The goal here is to find, among 8 crystals of four elements, a crystal with an effective electron mass of 0.354 mₑ, within 0.010 mₑ. Each candidate is calculated separately with r2SCAN in VASP. The band gap of each candidate is known from earlier calculations and is listed below.

```
candidate,band gap (eV)
BaCaMg4P4 (P2/m),1.57
Mg2TiSnO6 (Pmm2),2.92
Y2Sc2InN5 (Immm),1.02
Al5In3As4P4 (P1),1.76
MgPbTeSe (P3m1),1.06
ZnHg2PbTe4 (R3m),0.49
AlGaIn3P5 (C222_1),1.62
YGaIn2N4 (Pm),1.03
```

For crystals of four elements, a larger band gap has mostly gone together with a larger effective electron mass in earlier results, and this helps us decide which candidate to try. The search starts with AlGaIn3P5, which gives 0.121 mₑ. Too low. The next choice is Mg2TiSnO6, with a larger band gap of 2.92 eV, and it yields 0.485 mₑ. The value lies above the target. We therefore choose a crystal with a smaller band gap, namely Al5In3As4P4 (1.76 eV), which gives 0.349 mₑ. Since this is close enough to 0.354 mₑ, we have found the crystal and stop here after three runs.